Which of 11 crystals that contain carbon has a Fermi velocity of 5.391 ×10⁵ m/s, within 0.100 ×10⁵ m/s? We calculate the Fermi velocity one candidate at a time with AM05 in VASP. The mean atomic mass, already known, is listed for each candidate:

```
candidate    structure  mean atomic mass (u)
TaNbC2            R-3m                 74.47
TiNbAsC         P4/mmm                 56.93
TaCrCN             R3m                 64.74
ZrMoCN             R3m                 53.30
NbSiC2             R3m                 36.25
GeSnPbC           P3m1                102.64
TaC        zinc blende                 96.48
NbVCN             P3m1                 42.47
ZrVC2             R-3m                 41.55
TiInCN          P4/mmm                 47.18
V2AlC             R-3m                 35.22
```

Earlier results for crystals that contain carbon show that a higher mean atomic mass mostly goes with a higher Fermi velocity, which guides the choice. First, TaNbC2 is calculated: 7.493 ×10⁵ m/s. The value is too high. TiInCN, with a lower mean atomic mass (47.18 u), gives 5.323 ×10⁵ m/s. The target is reached by TiInCN, at 5.323 ×10⁵ m/s.